Target: a change in volume per atom of 2.874 %, within 0.200 %. Candidates: 15 silicon-doped crystals that contain nitrogen. Method: PET-OMat-S in UPET, one crystal per run. Previous calculations provide the distance to the site's neighbours for every candidate:

| candidate | crystal structure | defect | mean distance to neighbours (Å) |
|---|---|---|---|
| InB2N3 | Cmc2_1 | Si-doped, cell of 48 atoms | 1.7657 |
| YSc2InN4 | I-4m2 | Si-doped, cell of 32 atoms | 2.5621 |
| Zr2CN | R-3m | Si-doped, cell of 32 atoms | 2.4804 |
| Al3BN4 | P-42m | Si-doped, +2.4% biaxial strain in the (001) plane, cell of 32 atoms | 1.7628 |
| Ge3N4 | P6_3/m | Si-doped, cell of 28 atoms | 1.7611 |
| AlBN2 | P3m1 | Si-doped, cell of 36 atoms | 1.7369 |
| Al2GaN3 | P3m1 | Si-doped, cell of 24 atoms | 1.7923 |
| Ge2SnN4 | P2_1/m | Si-doped, cell of 28 atoms | 1.7697 |
| B6Sb5N | P31m | Si-doped, cell of 36 atoms | 1.8591 |
| In2BP2N | P3m1 | Si-doped, cell of 24 atoms | 1.7624 |
| Al5BN6 | R3 | Si-doped, cell of 48 atoms | 1.7793 |
| NbN | I4_1md | Si-doped, cell of 36 atoms | 2.4033 |
| Mg3BN3 | P6_3/mmc | Si-doped, cell of 56 atoms | 1.6517 |
| YSc4N5 | R-3m | Si-doped, cell of 30 atoms | 2.5220 |
| YN | rock salt | Si-doped, cell of 54 atoms | 2.6434 |

Among silicon-doped crystals that contain nitrogen, a larger distance to the site's neighbours has mostly gone with a larger change in volume per atom in earlier results, and this guides which candidate to try next. The calculation for Si-doped Ge3N4, our first candidate, returns −1.488 %. Too low. We move to a crystal with a larger distance to the site's neighbours, namely Si-doped Zr2CN (2.4804 Å), which gives 2.903 %. This crystal meets the target of 2.874 % within the tolerance, so it is the one we were looking for, found after two runs.